## Screening elemental crystals for a chosen Sommerfeld coefficient

Which of 14 elemental crystals has a Sommerfeld coefficient of 2.68 mJ/(K²·mol of atoms), within 0.40 mJ/(K²·mol of atoms)? We calculate the Sommerfeld coefficient one candidate at a time with PBEsol+DMFT in w2dynamics. The relaxed structures come from r2SCAN. The calculations assume a paramagnet at 600 K. The table lists the quasiparticle mass enhancement of each candidate from earlier calculations.

```
candidate	structure	mass enhancement
Rh	bcc	1.409
Mo	bcc	1.103
Nb	bcc	1.118
Rh	hcp	1.251
Ni	fcc	2.246
Ti	hcp	1.216
Pd	hcp	1.306
Co	fcc	2.191
Mo	Ibam	1.124
Mo	Fddd	1.106
Nb	Fd-3m	1.108
Mo	fcc	1.132
Nb	hcp	1.128
Ru	bcc	1.462
```

For elemental crystals, those with a larger quasiparticle mass enhancement mostly have a larger Sommerfeld coefficient. We use this to choose the next candidate.

We start with Mo (bcc), which gives 1.52 mJ/(K²·mol of atoms). Since the result is too low, the next candidate has a larger quasiparticle mass enhancement: Ti, at 1.216, giving 2.69 mJ/(K²·mol of atoms). This crystal is the one we were looking for.